The goal is to find, among 11 films with (100) faces, one with a maximum atomic spin moment of 2.451 μB to within 0.030 μB. We compute the maximum atomic spin moment candidate by candidate, using PBE+rVV10L in VASP. Before any of these calculations, the crystal structures had been relaxed with PBE, which is another method. The table below lists the density of states near the Fermi level of each candidate, known from earlier calculations.

```
candidate          crystal structure                     film  DOS within 0.2 eV of the Fermi level (states/eV per atom)
CoNi3Pt2(100)                      –  13 Å, Pt at the surface                                                       1.39
CoNi3PdPt(100)                     –  13 Å, Pd at the surface                                                       1.40
CoNi3PtRu(100)                     –  13 Å, Ru at the surface                                                       1.41
Mn3Cr2Al5Ge5(100)                  –  10 Å, Cr at the surface                                                       0.54
AlCoNi3Pt(100)                     –  13 Å, Al at the surface                                                       1.14
CrFeBP(100)                   Pmn2_1                    6.8 Å                                                       0.69
Mn3Al5Fe2Ge5(100)                  –  10 Å, Fe at the surface                                                       0.54
Na2Mn3Al5Ge5(100)                  –  10 Å, Na at the surface                                                       0.49
FeCo(100)                          –   8 Å, Fe at the surface                                                       1.08
Fe2Co3Pt(100)                      –   8 Å, Pt at the surface                                                       1.07
MnAlGe(100)                        –  10 Å, Mn at the surface                                                       0.53
```

So for films with (100) faces, earlier results say the density of states near the Fermi level and the maximum atomic spin moment mostly move in opposite directions. A higher density of states near the Fermi level tends to mean a smaller maximum atomic spin moment, and we pick on that basis.

First up is Mn3Al5Fe2Ge5(100), at 2.353 μB.

The result lies below the target. The next candidate therefore has a lower density of states near the Fermi level, namely Na2Mn3Al5Ge5(100) at 0.49 states/eV per atom, and gives 2.458 μB.

Here we have it: this crystal is the one we wanted.